Target: minimum direct gap of 1.63 eV for GaInO3 (R3c), within 0.03 eV. Setting to vary: biaxial strain in the (0001) plane. Calculations with AM05 in SIESTA. Settings are limited to -3, -1.5, 0, +1.5 and +3 %. Other values cannot be run.

Initial setting 0 %. Got 1.55 eV. Value too low so far. Direction unknown, so tried +3 %. Got 1.16 eV. Direction was wrong. Other side, -3 %, gives 1.75 eV. By a straight line through the last two points, the target lies at about -1.8 %. The run at -1.5 %, the closest setting available, gives 1.68 eV. Target 1.63 eV sits between -1.5 % and 0 %. No available setting in between. Neither result is within the tolerance. Closest: -1.5 %, 1.68 eV. Straight-line estimate for the target: about -0.9 %.